# Search among crystals that contain indium for a target minimum direct gap

Among 12 crystals that contain indium, one with a minimum direct gap of 1.096 eV (tolerance 0.050 eV) is sought. Candidates are calculated one by one using PBEsol in FLEUR. The geometries were taken from a previous relaxation with r2SCAN. The table below gives the mean atomic mass of every candidate, known in advance.

| candidate | structure | mean atomic mass (u) |
|---|---|---|
| Sc4InN5 | I4/m | 36.5 |
| Sc2In2BN5 | R3m | 40.0 |
| InAgS2 | I-42d | 71.7 |
| YScIn2N4 | Cm | 52.4 |
| Al2InAs2P | Imm2 | 58.3 |
| In2O3 | Ia-3 | 55.5 |
| YSc4In3N8 | Pm | 45.3 |
| Sc2GaIn2N5 | R3m | 45.9 |
| Sc2GaIn2N5 | R-3m | 45.9 |
| GaInP2 | P3m1 | 61.6 |
| InTlSe2 | I4/mcm | 119.3 |
| YSc2InO6 | R3 | 39.0 |

Guiding rule, from earlier results for crystals that contain indium: the mean atomic mass and the minimum direct gap mostly move in opposite directions, so a higher mean atomic mass points to a smaller minimum direct gap.

1. Starting with Sc4InN5, the calculated minimum direct gap is 1.416 eV.
2. Above target. The next candidate, YSc4In3N8, has a higher mean atomic mass of 45.3 u and returns 0.952 eV.
3. By a linear estimate the target corresponds to a mean atomic mass of about 42.6 u. The nearest remaining candidate, Sc2In2BN5 (40.0 u), gives 1.346 eV.

Search stopped. Judging by the results and the rule that guided the search, the mean atomic mass of the wanted crystal should lie between 40.0 u and 45.3 u. None of the candidates left untried has a mean atomic mass in that range. The closest result came from YSc4In3N8, at 0.952 eV. In total, three runs were made.